We screen 12 crystals that contain oxygen for a band gap of 4.165 eV, with a tolerance of 0.200 eV. Each calculation uses PBEsol in Quantum ESPRESSO 7.5 and treats a single candidate. The following table lists the formation energy of every candidate from earlier calculations.

```
candidate   structure  formation energy (eV/atom)
LiZr2BiO6          R3                      -2.657
InCuSi2O6          R3                      -2.060
Li2Ge2O5         Ccc2                      -1.912
Na2Mg2CO          R3m                      -0.193
Zr2HfSiO8       P-4m2                      -3.073
ZrHf2SiO8       I-42m                      -3.389
LaYSi2O7         C2/m                      -3.292
Li3OF           Pm-3m                      -2.127
CaZrSnPbO6      F-43m                      -2.327
BaZrAl2O6      P2_1/c                      -3.083
HfTiNO            R3m                      -2.214
CsRbO2           Imm2                      -1.092
```

Earlier results for crystals that contain oxygen show that a higher formation energy mostly goes with a smaller band gap. This trend guides the choice of candidates.

InCuSi2O6 is calculated first. The result is 0.338 eV.

The result is too low. We therefore pick a crystal with a lower formation energy: ZrHf2SiO8, at -3.389 eV/atom. It gives 4.204 eV.

It matches 4.165 eV within the tolerance. The search ends after two runs.